This entry records a search for the biaxial strain in the (010) plane at which TiCl2F2 (Cmmm) has a minimum direct gap of 1.16 eV, to within 0.01 eV. All runs use LDA in GPAW. Prior to these calculations, all structures had been relaxed using r2SCAN+D3(BJ). No settings other than -1, -0.5, 0, +0.5 and +1 % could be computed in this series.

The initial run at 0 % returned 1.10 eV.

The value falls short of the target, and one run alone does not indicate the direction. A second run at +1 % gave 1.15 eV. The result at +1 %, 1.15 eV, falls within the tolerance. The target of 1.16 eV was thus met after two runs.